We search 15 crystals of three elements for a formation energy of -2.866 eV/atom, within 0.100 eV/atom, calculating one candidate after another with WC in GPAW. Listed below is the known mean atomic mass for each of the candidates.

| candidate | structure | mean atomic mass (u) |
|---|---|---|
| In2CuAg | P-3m1 | 100.26 |
| LaRh2Ge2 | I4/mmm | 98.00 |
| FeNiAs | P-62m | 63.15 |
| Al2CdS4 | spinel | 42.09 |
| HfSnS4 | Imma | 70.91 |
| Fe6SiSn | R-3m | 60.23 |
| SrCaF4 | P4/mmm | 33.95 |
| GeSn2C | P3m1 | 80.52 |
| Al3AuRu2 | P4/mmm | 80.01 |
| Mg2ZnPd | Heusler | 55.10 |
| ZrHfN2 | P4/mmm | 74.43 |
| ScPdP | half-Heusler | 60.78 |
| TaAlO4 | Cmmm | 45.32 |
| TaVW2 | Pmmm | 149.89 |
| Al3Sb2P | I-4m2 | 59.24 |

The choice follows a trend seen for crystals of three elements. Earlier results show that a higher mean atomic mass mostly comes with a higher formation energy.

The first candidate is ScPdP, and its formation energy comes out as -1.084 eV/atom. Since that is too high, we choose SrCaF4, with a lower mean atomic mass of 33.95 u, and obtain -3.921 eV/atom. A straight line through the last two results puts the target at a mean atomic mass of about 43.93 u. The nearest remaining candidate is TaAlO4, at 45.32 u, and it gives -2.931 eV/atom. That matches the target -2.866 eV/atom within the tolerance, so this is the crystal we wanted.